## Searching crystals of four elements for the desired minimum direct gap

Which of 10 crystals of four elements has a minimum direct gap of 2.69 eV, within 0.10 eV? The candidates were calculated one at a time with PBEsol in VASP to answer this. Before these calculations, all structures were relaxed with PBE. Known values of the mean atomic mass for all candidates are collected in the following table.

| candidate | structure | mean atomic mass (u) |
|---|---|---|
| HfPbO2F2 | R3m | 75.95 |
| SrCuBiSe3 | Cmcm | 99.51 |
| MgZn2CdO4 | P-42m | 41.43 |
| LiTi2BiO6 | P4/mmm | 40.76 |
| Mg6Te2SeS3 | P31m | 48.02 |
| TaAg2AsO6 | R-3 | 56.76 |
| SiGeSnO6 | P2 | 35.05 |
| Sc2AlInO6 | R3 | 32.77 |
| MgZn5Pb2Te8 | P3m1 | 111.65 |
| TaSbP4O10 | Pc | 36.66 |

For crystals of four elements, previous results indicate that the minimum direct gap is mostly smaller when the mean atomic mass is higher, and the search made use of this.

1. Starting with LiTi2BiO6, the calculation yields 2.26 eV.
2. Being too low, the result leads to Sc2AlInO6, a candidate with a lower mean atomic mass of 32.77 u. Its calculation gives 3.79 eV.
3. The two most recent results, joined by a straight line, point to a mean atomic mass near 38.51 u, and TaSbP4O10, with 36.66 u the closest of those left, gives 1.56 eV.
4. The value is too low, which points to a crystal with a lower mean atomic mass, and SiGeSnO6, whose mean atomic mass is 35.05 u, yields 2.70 eV.

This is the crystal the search was looking for, so no further candidates were examined.